This search covers 11 crystals of three elements. It seeks a Debye temperature of 171 K (tolerance 20 K) and calculates it with SevenNet-l3i5 in SevenNet for one candidate at a time. Each candidate's mean atomic mass is known beforehand, as listed below.

| candidate | mean atomic mass (u) |
|---|---|
| InCu2Ag (Pm) | 87 |
| Al2Pt9Ge (P-3m1) | 157 |
| YGaO3 (P6_3/mmc) | 41 |
| Sc4In3N7 (C2/m) | 44 |
| NiPtAs4 (P2_1/c) | 92 |
| Mn5CoPt2 (I4/mmm) | 90 |
| ZrAl6W (P4/mmm) | 55 |
| WMo3Si8 (C2/m) | 58 |
| Sn4Se5S3 (Cm) | 80 |
| Ga2InSb3 (Cmc2_1) | 103 |
| Mg3SiO5 (P4/nmm) | 20 |

Among crystals of three elements, a higher mean atomic mass has mostly gone with a lower Debye temperature in earlier results, and the choice follows this. The search starts with Mn5CoPt2, which gives 356 K. That is too high, so a crystal with a higher mean atomic mass is next: Ga2InSb3, at 103 u. It gives 180 K. With this result the search is complete: this crystal meets 171 K.